The search covers 11 crystals of space group C2/m for a density of states near the Fermi level of 0.34 states/eV per atom ± 0.01 states/eV per atom. Each candidate is calculated separately with optB88-vdW in CP2K 2026.2. Before the calculations, each structure was relaxed with PBEsol. Known mean atomic mass for all candidates is listed below.

| candidate | mean atomic mass (u) |
|---|---|
| WMoSi4 | 65.4 |
| Al5Ga | 34.1 |
| TiTaAl6 | 48.8 |
| Zr2NbTe6 | 115.7 |
| Ti5C2N3 | 30.5 |
| WAs2 | 111.2 |
| Zr3Hf2N5 | 70.1 |
| PtAs2 | 115.0 |
| SrHfRu4Si4 | 78.3 |
| In2Te | 119.1 |
| InSn | 116.8 |

The choice is guided by earlier results for crystals of space group C2/m: where the mean atomic mass is higher, the density of states near the Fermi level is mostly higher as well.

Candidate one, In2Te, yields 0.40 states/eV per atom.

The result is above target. Next is PtAs2, with a lower mean atomic mass of 115.0 u, giving 0.35 states/eV per atom.

With this result inside the tolerance, this crystal is the answer. The search ends.